Using PBE in VASP, I searched for the biaxial strain in the (11-20) plane at which the calculated density of Zr2HfTi3N6 (P3m1) equals 7.58 g/cm³ to within 0.01 g/cm³. Calculations can be carried out only at the following settings: -0.5, 0, +0.5 and +1 %.

I began at 0 % and obtained 7.53 g/cm³. It is known that stretching a crystal usually lowers its density. As my value so far was too low, I moved to -0.5 %, where the calculation gave 7.58 g/cm³. With this value inside the tolerance, I stopped the search after two runs in total.